Matching a required maximum zone-centre phonon frequency without LO shift within crystals of space group Pmmm that contain oxygen

Goal: among 15 crystals of space group Pmmm that contain oxygen, find one with a maximum zone-centre phonon frequency without LO shift of 427.5 cm⁻¹ within 20.0 cm⁻¹. The maximum zone-centre phonon frequency without LO shift is computed with MACE-MPA-0 in MACE for one candidate after another. Earlier calculations give the mean nearest-neighbour distance for each candidate, as follows.

```
candidate   mean nearest-neighbour distance (Å)
ZrHfSn2O8                                  2.10
TiNb3O8                                    2.02
ZrHfGe2O8                                  1.98
CaCuTeO                                    2.42
ZrHfTa2O8                                  2.06
Hf2SiGeO8                                  1.93
Hf4CO3                                     2.24
SrHfTiPbO6                                 2.17
ZrNb3O8                                    2.06
CaPdSO                                     2.33
SrCaHfMnO6                                 2.12
HfTiSiSnO8                                 1.95
HfIr2WO8                                   2.04
Ba2Sn2SO5                                  2.28
BaSrZrTiO6                                 2.19
```

Earlier results for crystals of space group Pmmm that contain oxygen show that those with a larger mean nearest-neighbour distance mostly have a lower maximum zone-centre phonon frequency without LO shift. This relation guides the choice among the candidates.

The first candidate is BaSrZrTiO6, with a maximum zone-centre phonon frequency without LO shift of 744.1 cm⁻¹.

Since the result is above the target, I picked a crystal with a larger mean nearest-neighbour distance: CaCuTeO, at 2.42 Å. It gives 345.5 cm⁻¹.

The straight line through the last two results meets the target near a mean nearest-neighbour distance of 2.37 Å, so I ran CaPdSO, whose mean nearest-neighbour distance of 2.33 Å is the closest left. It gives 427.2 cm⁻¹.

This is the crystal I was looking for, so the search ends here.